Using VASP with r2SCAN, we determined which strain along [110] under uniaxial stress brings the transverse strain of Si (diamond) to -0.47 %, allowing a deviation of 0.05 %. Runs are available at -2.4, -1.2, +1.2 and +2.4 % and at no other settings.

We began at -1.2 %, which yields 0.24 %.

The current value is too high. As a crystal that is stretched in one direction usually shrinks across it, the appropriate next setting is +1.2 %, and this yields -0.24 %.

From the last two runs, a linear estimate puts the target at approximately +2.3 %. At +2.4 %, the closest available setting, the value is -0.49 %.

This lies within the tolerance, and the search ends here.